The density of Ti3Pb (P6_3/mmc) is to be brought to 7.77 g/cm³, within 0.02 g/cm³, by choosing the biaxial strain in the (0001) plane. The calculations use VASP with r2SCAN. Calculations can be done at 0, +1.2, +2.4 and +3.6 % and at no other setting.

The search begins at 0 %, with a result of 7.90 g/cm³. It is known that stretching a crystal usually lowers its density. With the current value too high, the search continues at +2.4 %, which yields 7.66 g/cm³. By a linear estimate from the last two runs, the target lies at about +1.3 %. The next run is at +1.2 %, the nearest available setting, and gives 7.78 g/cm³. This agrees with 7.77 g/cm³ to within the tolerance, and the search is complete.